Finding the biaxial strain in the (001) plane that gives SiGeO4 (Cmmm) a target volume per atom

The question is at which biaxial strain in the (001) plane the volume per atom of SiGeO4 (Cmmm) reaches 9.030 Å³, within 0.020 Å³. This is answered by calculations with PBE in GPAW. Runs can only be performed at the following settings: -1.5, -0.75, 0, +0.75 and +1.5 %.

The first run, at 0 %, gives 8.927 Å³. The value so far is too low. Since stretching a crystal usually gives it more volume, the next run uses +1.5 %, which gives 9.123 Å³. A straight line through the last two runs reaches the target at about +0.79 %. The nearest available setting is +0.75 %, which gives 9.024 Å³. That lies within the tolerance, and no further runs were needed.

The runs are summarized in the following table, in chronological order.

| strain (%) | volume per atom (Å³) |
|---|---|
| 0 | 8.927 |
| 1.5 | 9.123 |
| 0.75 | 9.024 |